Which pressure brings the mean nearest-neighbour distance of ZrHf3N4 (Cmmm) to 2.241 Å, within 0.001 Å? Calculations with PET-MAD-S 1.6 in UPET can answer this. No settings other than 0, 1.5, 3 and 6 GPa can be used for the runs.

At 0 GPa, the calculation gives 2.259 Å.

Because pressure usually brings the atoms closer together, and the current value is too high, the appropriate next step is 3 GPa. The run there gives 2.249 Å.

Linearly, the target would be reached at about 5.4 GPa. The nearest setting available is 6 GPa, and it yields 2.241 Å.

This meets the target within the tolerance. The search is complete after three runs.

For reference, the table below lists all runs described above, in the order in which they were made.

| pressure (GPa) | mean nearest-neighbour distance (Å) |
|---|---|
| 0 | 2.259 |
| 3 | 2.249 |
| 6 | 2.241 |